The strain along [010] under uniaxial stress at which Ba3Ti2SnO9 (Pmm2) reaches a target band gap

We want to find the strain along [010] under uniaxial stress at which the band gap of Ba3Ti2SnO9 (Pmm2) reaches 2.244 eV, within 0.010 eV. We answer this with calculations using PBEsol in VASP. The runs are limited to 0, +1.5, +3 and +4.5 %.

We begin with a run at 0 %. It gives 2.286 eV.
The search started at one end of the range, and the result was too high. That leaves only the settings on one side. I chose +3 % for the next run. The result was 2.225 eV.
From the last two runs, a straight line puts the target near +2.1 %. We use +1.5 %, which is nearest. This gives 2.276 eV.
The search ends without a match. The target is 2.244 eV. The results for +1.5 % and +3 % lie on either side of it, but neither is close enough. The best is +3 %, which gave 2.225 eV. Linear interpolation puts the target at about +2.4 %.

The table below lists all runs in the order they were made.

| strain (%) | band gap (eV) |
|---|---|
| 0 | 2.286 |
| 3 | 2.225 |
| 1.5 | 2.276 |